We seek the strain along [010] under uniaxial stress at which the mean nearest-neighbour distance of HfSiSn2O8 (Cmm2) equals 1.915 Å to within 0.001 Å. The calculations use SevenNet-l3i5+D3(BJ) as implemented in SevenNet. Runs are limited to -2.25, -1.5, -0.75 and 0 %, and no intermediate settings are available.

At 0 %, the starting point, the result is 1.918 Å.

Physically, stretching a crystal usually moves its atoms apart. As the value so far is too high, the next run was made with -0.75 %, which yields 1.915 Å. The target value is thus reached within the tolerance, and the search ends at this point.